The search looked for a transverse speed of sound of 1.914 km/s, within 0.100 km/s, among 15 crystals that contain aluminium. Each candidate was calculated in turn in UPET at the PET-OMAD-S level.

Below, each candidate is listed with its volume per atom, taken from earlier calculations.

```
candidate,volume per atom (Å³)
Al3InP4 (R3m),21.6
YSc2AlN4 (Cmme),11.4
Al3P2N (Cmc2_1),16.3
AlGa2Cu3S6 (C2/m),18.7
Al2GaIn2Sb5 (Cm),31.0
Al3GaInB3N8 (Pm),9.2
Mg4AlInB12 (Immm),9.6
HfNbAlN3 (P-3m1),10.2
Li2AlBS4 (I-4),17.1
AlGa2In3Sb6 (P1),31.5
Al2CuIr (P4/mmm),13.1
ZnAl4As4S (R3m),22.2
Al4PN3 (Pm-3m),10.4
AlPtW6 (Pm-3),15.3
Al2InSbP2 (P3m1),24.4
```

The choice of candidates followed earlier results for crystals that contain aluminium, in which a larger volume per atom mostly came with a lower transverse speed of sound.

1. The calculation for Al2CuIr, the starting candidate, gave 2.712 km/s.
2. A candidate with a larger volume per atom was needed because the result was too high. Li2AlBS4, with 17.1 Å³, gave 3.346 km/s.
3. Contrary to the rule of thumb, Li2AlBS4 gave a value further from the target. The volume per atom alone did not decide the outcome. A candidate with a larger volume per atom was needed because the result was too high. ZnAl4As4S, with 22.2 Å³, gave 3.057 km/s.
4. To bring the value down, Al2GaIn2Sb5 was calculated next, its volume per atom being 31.0 Å³ and thus larger. The result was 2.125 km/s.
5. Since the value exceeded the target, the next candidate was AlGa2In3Sb6, with a larger volume per atom of 31.5 Å³. Its result was 1.968 km/s.

The search ended here, since this was the crystal that had been sought.